**Crystals that contain zinc: selection by minimum direct gap**

The minimum direct gap of 11 crystals that contain zinc is calculated one by one with PBE (VASP) until one reaches 3.890 eV within 0.070 eV.

From earlier calculations, volume per atom is already available for each candidate:

| candidate | volume per atom (Å³) |
|---|---|
| MgZn5S6 (P3m1) | 20.7 |
| HfTa2ZnO8 (P2) | 11.9 |
| TiZnCS (R3m) | 16.9 |
| Zn4Te2SeS (Pm) | 25.6 |
| ZnGeSn2O4 (Cm) | 17.1 |
| MgZn2CdO4 (Amm2) | 14.0 |
| Ca2Zn5O7 (R3m) | 13.9 |
| Zn2SnO3 (Imm2) | 14.5 |
| MgZn5Hg2Te8 (P3m1) | 31.9 |
| ZnHgPb6Te8 (P2/m) | 34.8 |
| CaZn2As2 (P-3m1) | 21.4 |

Guide for the search: in earlier results for crystals that contain zinc, minimum direct gap mostly falls as volume per atom rises, a larger volume per atom going with a smaller minimum direct gap.

The first candidate, Zn4Te2SeS, gives 0.365 eV. To bring the result up, HfTa2ZnO8 is calculated next, with a smaller volume per atom of 11.9 Å³. It gives 3.857 eV. This crystal fits. No further candidates checked.